**A chosen minimum direct gap sought among crystals of space group P6_3mc**

The question was which of 13 crystals of space group P6_3mc has a minimum direct gap of 1.065 eV, within 0.040 eV. The minimum direct gap was calculated with PBE in GPAW 26.7.0, for one candidate at a time.

For each candidate the formation energy was known beforehand from earlier calculations, as shown in the following table.

| candidate | formation energy (eV/atom) |
|---|---|
| PbS | -0.496 |
| ZnSnTe2 | -0.239 |
| VGaC2 | 0.415 |
| K6CdTe4 | -0.977 |
| MgCdSe2 | -0.939 |
| NbGaC2 | 0.312 |
| TiSiO4 | -2.845 |
| HfTiC2 | -0.380 |
| Mg6SiO8 | -2.109 |
| MgZnSe2 | -0.970 |
| ZnHgS2 | -0.466 |
| TaGaC2 | 0.281 |
| Be2HgS3 | -0.634 |

For crystals of space group P6_3mc, a higher formation energy has been found in earlier results to go mostly with a smaller minimum direct gap. The choice was guided by this. The search was started with ZnHgS2, which gave 0.425 eV. Too low a result was obtained, and the next candidate, K6CdTe4, was picked for its lower formation energy of -0.977 eV/atom. Its result is 1.672 eV. From a straight line through the last two results, a formation energy of about -0.728 eV/atom would be needed. Be2HgS3, with -0.634 eV/atom, is the closest of those left and gave 1.085 eV. This lies within the tolerance, and the search was stopped after three runs, with this crystal as the result.